We now ask which of 11 crystals of space group P-4m2 has a c-axis lattice thermal conductivity at 300 K of 31.8 W/(m K), within 3.0 W/(m K), calculating the c-axis lattice thermal conductivity at 300 K for one candidate at a time with PET-OMAD-S in UPET.

The following table summarises the Debye temperature for all candidates, as obtained in earlier calculations.

| candidate | elastic Debye temperature (K) |
|---|---|
| GaInN2 | 456.87 |
| HgZnTe2 | 163.64 |
| AlGa2InP4 | 372.61 |
| AlBN2 | 1153.90 |
| ZnBeS2 | 471.83 |
| InAlSb2 | 228.85 |
| AlGa2InAs4 | 288.88 |
| Mg3HgS4 | 253.19 |
| Al2Ga3InN6 | 588.10 |
| MgZnTe2 | 197.71 |
| In2SbP | 223.92 |

Within crystals of space group P-4m2, earlier results show that a higher c-axis lattice thermal conductivity at 300 K is mostly found together with a higher Debye temperature, and we let this guide the choice. For the first candidate, In2SbP, the c-axis lattice thermal conductivity at 300 K comes to 9.6 W/(m K). Since the value is too low, the search turns to a higher Debye temperature, choosing GaInN2 (456.87 K). It gives 64.2 W/(m K). By a linear estimate from the last two results, the target should lie at a Debye temperature of about 318.64 K. The candidate left that comes nearest is AlGa2InAs4, with 288.88 K, and its result is 10.3 W/(m K). If we draw a straight line through the last two results, the target falls at a Debye temperature of roughly 355.89 K. The closest remaining candidate is AlGa2InP4, at 372.61 K, which yields 20.8 W/(m K). At this point the search can go no further. The rule we have followed, together with what the calculations have shown, puts the Debye temperature of the wanted crystal somewhere between 372.61 K and 456.87 K, yet none of the remaining candidates lies there. Of everything computed in the four runs, the value for AlGa2InP4 came closest, at 20.8 W/(m K).